Crystals that contain antimony: screening by minimum direct gap

Which of 11 crystals that contain antimony has a minimum direct gap of 1.66 eV, within 0.10 eV? The minimum direct gap is calculated with HSE06@PBE in GPAW, one candidate at a time. All crystal structures are those relaxed with PBE before the present runs.

For every candidate the mean atomic mass is available beforehand:

| candidate | mean atomic mass (u) |
|---|---|
| BiSbTe3 (Pmc2_1) | 143 |
| Ge2Sb2Te3Se2 (Cm) | 103 |
| Ga4SbAsP2 (Pmm2) | 67 |
| Al2SbAs2P (Cm) | 59 |
| K5AuSb2 (R-3m) | 79 |
| BSb (zinc blende) | 66 |
| Ca2Li2SbAs (P4mm) | 48 |
| Na2SbH2Cl (Pm) | 34 |
| Zn3WPb3Sb2O14 (P321) | 64 |
| InAlSb2 (P-4m2) | 96 |
| Na2LiSbI6 (P4/m) | 94 |

Among crystals that contain antimony, a higher mean atomic mass has mostly gone with a smaller minimum direct gap in earlier results. The choice of the next candidate relies on this, within crystals that contain antimony only.

Starting with BiSbTe3, the calculated minimum direct gap is 0.97 eV. The next candidate, Ge2Sb2Te3Se2, has a lower mean atomic mass of 103 u and gives 0.50 eV. The result for Ge2Sb2Te3Se2 moved away from the target, against the rule of thumb, so the mean atomic mass is not all that counts. The search continues. The next candidate, Ga4SbAsP2, has a lower mean atomic mass of 67 u and gives 0.97 eV. Too low: the search moves to a lower mean atomic mass, choosing Ca2Li2SbAs (48 u). The result is 1.70 eV. With this result the crystal meets the target of 1.66 eV, after four runs in all.